Calculations with r2SCAN in VASP were used to determine the strain along [110] under uniaxial stress for which GaAs (zinc blende) reaches a volume per atom of 22.61 Å³, within 0.01 Å³. Calculations are available only at -1.5, -1, -0.5 and 0 %, so the answer is limited to these settings.

The search began at 0 %, where the value is 22.73 Å³.

It is known that stretching a crystal usually gives it more volume. As the value so far is too high, the search turned to -1 %, where the result was 22.61 Å³. The target, 22.61 Å³, is thus reached within the tolerance after two runs, and the search ends.